The task: find one of 8 crystals of space group P3m1 whose volume per atom is 13.4 Å³, within 0.6 Å³. We calculate candidates one by one with AM05 in SIESTA.

For all candidates the mean atomic mass is known in advance. Here it is:

```
candidate,mean atomic mass (u)
AuSbSe2,119.2
B3SbP2,36.0
WSiGe2O8,40.4
Ga2SbAs,84.0
TiNbC,50.9
AgPd,107.1
AgSbSe2,96.9
CuSbSe2,85.8
```

Earlier data on crystals of space group P3m1 show a trend. Those with a higher mean atomic mass mostly also have a larger volume per atom. We let this trend guide the search.

First we calculate Ga2SbAs. We get 26.2 Å³. Above the target. Next comes B3SbP2, with a lower mean atomic mass of 36.0 u. It gives 13.8 Å³. This is the crystal we are looking for, so the search ends.